For Cr2AlC (P6_3/mmc), the in-plane stress is to be brought to -8.047 GPa, within 0.800 GPa, by varying the biaxial strain in the (0001) plane. Calculations with PBE in VASP supply the values. Results can be obtained at -2, -1, +1 and +2 %, but not at intermediate settings.

Run one is made at +2 % and gives 7.093 GPa. So far the result is too high. It is known that more stretching needs more tensile stress. The search therefore moves to -1 %, which gives -4.088 GPa.

By a linear estimate from the two most recent runs, the target lies at about -2.1 %. At -2 %, the nearest available setting, the result is -8.506 GPa. This meets the tolerance. The search is complete.